GaSe (R3m): pressure required for a target density

The pressure is sought at which GaSe (R3m) has a density of 5.412 g/cm³, within 0.030 g/cm³, using calculations with HSE06+D3 in VASP. No settings other than 0, 1.5, 3 and 4.5 GPa were accessible to the calculations.

The search starts at 1.5 GPa, which gives 5.213 g/cm³.
The value so far is too low. Since pressure raises the density, the next setting is 4.5 GPa, which gives 5.564 g/cm³.
A linear estimate from the last two runs puts the target near 3.2 GPa. The closest setting available is 3 GPa, which gives 5.409 g/cm³.
The result meets the target of 5.412 g/cm³ within the tolerance, so the search stops here.